Among 11 crystals that contain tin, a crystal with a maximum atomic spin moment of 2.733 μB, within 0.100 μB, is sought. Candidates are calculated one after the other with r2SCAN in VASP 6.6.1. For each candidate, the volume per atom has been determined in earlier calculations. These values are collected in the table below.

```
candidate              volume per atom (Å³)
NiSnO3 (R-3)                           11.1
EuSn3 (Cu3Au type)                     26.7
Sr2CrSnO6 (Fm-3m)                      12.3
Ba2RuSnO6 (Fm-3m)                      13.6
CoSnO3 (R-3)                           11.4
MnNi2Sn (Heusler)                      13.6
MnNi6Sn (P4/mmm)                       11.9
Sr2RuSnO6 (Fm-3m)                      12.9
Fe3Sn (Fm-3m)                          13.7
MnAuSn (half-Heusler)                  21.3
In2CoAu4Sn (Pmm2)                      19.7
```

Earlier results for crystals that contain tin show that those with a larger volume per atom mostly have a larger maximum atomic spin moment. This trend is used to guide the choice of candidates. A first calculation was made for EuSn3, giving 6.485 μB. That is too high, so the next candidate should have a smaller volume per atom: Fe3Sn, with a volume per atom of 13.7 Å³. It gives 2.791 μB. This is the crystal that was looked for, and no further candidates are examined. In total, two runs were required.